Which of 11 crystals of four elements has a density of 2.998 g/cm³, within 0.040 g/cm³? The density is calculated with PBE+D3(BJ) in Quantum ESPRESSO, one candidate at a time.

Candidates and their mean atomic masses, known in advance:

| candidate | structure | mean atomic mass (u) |
|---|---|---|
| Cd4TeSeS2 | I-42m | 90.04 |
| InBAsN | P-6m2 | 53.64 |
| CdGeBr2O2 | Pmm2 | 62.81 |
| GaAuSeS | P-6m2 | 94.43 |
| GaIn3Se3S | P3m1 | 85.39 |
| ZnSiPbS4 | R3m | 61.27 |
| Al2GaIn3Se6 | Cm | 78.50 |
| GaB3P2N2 | P2_1/m | 24.01 |
| CdSiSbN | P3m1 | 69.07 |
| Cd4Te2SeS | P3m1 | 101.98 |
| GaInSeS | R3m | 73.89 |

The selection was guided by earlier results for crystals of four elements, according to which those with a higher mean atomic mass mostly have a higher density.

The first candidate is GaAuSeS. Its density comes out as 6.466 g/cm³.

Above target, hence a candidate with a lower mean atomic mass: GaB3P2N2 (mean atomic mass 24.01 u) gives 3.025 g/cm³.

The crystal sought is therefore this one. No further candidates were examined.